The aim is to identify which of 12 crystals of space group I-4 that contain sulfur has a band gap of 1.217 eV, to within 0.090 eV. The band gap is calculated with LDA in SIESTA, one candidate at a time. Values of the mean nearest-neighbour distance, obtained in earlier calculations, are available for all candidates and are given below.

| candidate | mean nearest-neighbour distance (Å) |
|---|---|
| In2CuAgS4 | 2.3424 |
| LiGeBS4 | 2.0382 |
| Li2CuPS4 | 2.1718 |
| In2AgAuS4 | 2.4721 |
| CuAu2PS4 | 2.2051 |
| LiZnPS4 | 2.1413 |
| Cu2ZnSnS4 | 2.2823 |
| LiCdPS4 | 2.1670 |
| AlGaCu2S4 | 2.2643 |
| ZnAlCdAgS4 | 2.3238 |
| ZnAg2GeS4 | 2.3177 |
| Al2CuAgS4 | 2.2857 |

In selecting candidates, use is made of the observation, based on earlier results for crystals of space group I-4 that contain sulfur, that a larger mean nearest-neighbour distance is mostly associated with a smaller band gap.

As the first candidate, In2CuAgS4 is calculated, yielding a band gap of 0.249 eV. Since the result falls short of the target, the next candidate is chosen with a smaller mean nearest-neighbour distance. This is CuAu2PS4, with a mean nearest-neighbour distance of 2.2051 Å, and its calculation yields 0.507 eV. This value is too low, so a crystal with a smaller mean nearest-neighbour distance is considered next: LiZnPS4, whose mean nearest-neighbour distance is 2.1413 Å. It gives 2.391 eV. A linear estimate from the last two results puts the target near a mean nearest-neighbour distance of 2.1811 Å. The closest remaining candidate is Li2CuPS4 (2.1718 Å), which yields 2.027 eV. Judging from the results and the rule that guided the search, the wanted crystal should have a mean nearest-neighbour distance between 2.1718 Å and 2.2051 Å. Since no untried candidate falls in this range, the search stops at this point. In all, four runs were made. The closest was CuAu2PS4, at 0.507 eV, compared with a target of 1.217 eV.